### Tuning the volume per atom of HfSeS (P-3m1) by share of Se replaced by Te

The target is a volume per atom of 24.50 Å³ for HfSeS (P-3m1), with a tolerance of 0.08 Å³. The share of Se replaced by Te is varied between runs, each calculated with PBE+D3(BJ) in VASP. At settings other than 0, 33.3, 66.7, 83.3 and 100 %, no runs could be done.

The calculation at 100 % serves as a starting point and gives 24.76 Å³. Since the search began at an end of the range and the result there is too high, only one side of the range is left to examine. The calculation at 66.7 % gives 24.30 Å³. A straight line through the last two runs reaches the target at about 81 %. The nearest available setting is 83.3 %, which gives 24.56 Å³. The result therefore agrees with the target of 24.50 Å³ within the tolerance, and no further run is needed.